Using r2SCAN in VASP 6.6.1, we look for the biaxial strain in the (100) plane at which the band gap of Al3Ga3Sb4As2 (Cm) comes to 0.60 eV, with a tolerance of 0.01 eV. For this question, the available settings are -2.4, -1.6, -0.8 and 0 %, and we cannot compute any values in between.

We start at -2.4 % and obtain 0.51 eV. I start at one end of the range, and the result falls short. This leaves settings on one side only. With -0.8 %, the value becomes 0.69 eV. Drawing a straight line through the last two results, we place the target at about -1.60 %. At -1.6 %, the nearest setting we can use, the result is 0.60 eV. The result falls within the tolerance, so no further run is needed.